Pressure required for a specified minimum optical phonon frequency in LiCoO2 (R-3m)

The task is to determine the pressure that brings the minimum optical phonon frequency of LiCoO2 (R-3m) to 250.79 cm⁻¹ within 2.00 cm⁻¹. All runs use PBEsol in Quantum ESPRESSO. The set of permitted settings is 0, 1.5, 3 and 6 GPa. Runs outside this set are not possible.

The search starts at 0 GPa, which gives 241.87 cm⁻¹. First run at an extreme setting: value too low. Remaining settings are all on one side. Next run: 1.5 GPa, result 251.29 cm⁻¹. The result meets the target of 250.79 cm⁻¹ within tolerance. The search ends after two runs. Interpolating between the runs places the exact value of 250.79 cm⁻¹ near 1.42 GPa.